Task: among 14 crystals that contain tin, find one whose band gap is 0.95 eV, within 0.10 eV. The band gap comes from PBEsol calculations in CP2K 2026.2, done one at a time. The crystal structures were relaxed beforehand with PBE.

The mean atomic mass of every candidate is known beforehand:

| candidate | mean atomic mass (u) |
|---|---|
| Hf2Sn3O10 (Cmmm) | 58.2 |
| SrZr2SnO6 (Amm2) | 48.5 |
| Sc3Mn3Sn2 (P-6m2) | 67.1 |
| Li8SnO6 (R-3) | 18.0 |
| HfCd4SnO8 (P2/m) | 62.5 |
| ZnCuSn2O4 (P4mm) | 53.8 |
| MgZnSn2O4 (Pmmm) | 48.9 |
| InPd5Sn (R3m) | 109.4 |
| KScSn2O6 (P4/mmm) | 41.7 |
| HfSnO4 (I4_1md) | 60.2 |
| Pd5SnBi (R3m) | 122.8 |
| MgSnO2 (Imma) | 43.8 |
| SrSnSe2 (R-3m) | 91.1 |
| Ti5SnN8 (R-3m) | 33.6 |

For crystals that contain tin, earlier results show that the band gap is mostly smaller where the mean atomic mass is higher. This helps in choosing which candidate to try. The search starts with Li8SnO6, which gives 3.70 eV. That is too high, so the next candidate has a higher mean atomic mass: SrSnSe2, with 91.1 u. It gives 0.94 eV. This is the crystal the search was aiming for.